Search among crystals that contain yttrium for a given entropy at 298 K

Goal: find which of 9 crystals that contain yttrium has an entropy at 298 K of 44.09 J/(K·mol of atoms), within 1.00 J/(K·mol of atoms). The entropy at 298 K is calculated for one candidate at a time with PET-OMAD-S in UPET. Earlier calculations give the volume per atom of every candidate:

\begin{tabular}{lr}
\hline
candidate & volume per atom (Å³) \\
\hline
LuYNi2Sb2 (P-4m2) & 20.22 \\
Y3MgTl2 (P-3m1) & 25.96 \\
YCu2Sn (Heusler) & 17.47 \\
YAl2Si2 (P-3m1) & 19.59 \\
LuYP2O8 (I-4m2) & 11.79 \\
Y3Ag2Ir (P-3m1) & 21.43 \\
YTlS2 (R-3m) & 25.03 \\
YZr3B8 (P6/mmm) & 10.47 \\
YInAu2 (Heusler) & 20.37 \\
\hline
\end{tabular}

Earlier results for crystals that contain yttrium show that those with a larger volume per atom mostly have a higher entropy at 298 K. This guides the choice.

The first candidate is YCu2Sn. Its entropy at 298 K comes out as 40.55 J/(K·mol of atoms). That is below the target, so the next candidate should have a larger volume per atom: LuYNi2Sb2, whose volume per atom is 20.22 Å³. It gives 35.83 J/(K·mol of atoms). For LuYNi2Sb2 the value moved away from the target, against the rule of thumb. The volume per atom alone does not decide, and the search continues. To raise the result, the next crystal has a larger volume per atom: YTlS2, at 25.03 Å³. Its calculation gives 39.55 J/(K·mol of atoms). Since the value is too low, Y3MgTl2 is tried next for its larger volume per atom of 25.96 Å³. It gives 43.90 J/(K·mol of atoms). Found after four runs: this crystal is within the tolerance of the target value.